The task is to identify, among 15 films that contain mercury, one with a minimum direct gap of 0.79 eV within 0.05 eV. Calculations with r2SCAN in VASP 6.6.1 are carried out for one candidate at a time. Earlier calculations provide the mean nearest-neighbour distance for every candidate, as set out in the following table.

| candidate | crystal structure | film | mean nearest-neighbour distance (Å) |
|---|---|---|---|
| MgHgTeSe(11-20) | R3m | 8.9 Å | 2.630 |
| Hg3Te2Se(100) | I-4m2 | 9.0 Å | 2.701 |
| KHgS(001) | C2/m | 14.2 Å | 2.840 |
| Mg3HgSe2S2(11-20) | P3m1 | 10.4 Å | 2.467 |
| CdHg4Te5(100) | I-4m2 | 6.9 Å | 2.799 |
| HgPbS2(11-20) | R3m | 4.1 Å | 2.437 |
| Hg2TeS(11-20) | R3m | 6.6 Å | 2.593 |
| HgTe(10-10) | wurtzite | 8.0 Å | 2.774 |
| ZnBeHgTe3(010) | Cm | 8.5 Å | 2.513 |
| MgHgSe2(11-20) | R3m | 10.7 Å | 2.563 |
| CdHg2Te3(11-20) | P3m1 | 6.9 Å | 2.794 |
| ZnHgTeSe(11-20) | P3m1 | 6.5 Å | 2.507 |
| K4HgP2(11-20) | R-3m | 14.0 Å | 2.864 |
| ZnHg2Te3(010) | Imm2 | 13.8 Å | 2.702 |
| ZnHgSeS(11-20) | R3m | 8.1 Å | 2.394 |

Among films that contain mercury, earlier results indicate that a larger mean nearest-neighbour distance mostly goes with a smaller minimum direct gap. The selection of candidates is guided accordingly.

The first candidate is HgTe(10-10), whose minimum direct gap comes out as 0.96 eV. The last result is too high, so a crystal with a larger mean nearest-neighbour distance was taken next: KHgS(001), with a mean nearest-neighbour distance of 2.840 Å. It gave 1.49 eV. For KHgS(001), the rule of thumb did not hold: the result moved away from the target. Evidently more than the mean nearest-neighbour distance is involved, and the search proceeds. Because the result is too high, a candidate with a larger mean nearest-neighbour distance followed, namely K4HgP2(11-20) with 2.864 Å. The calculated value is 0.81 eV. This crystal meets the requirement, and the search is accordingly closed.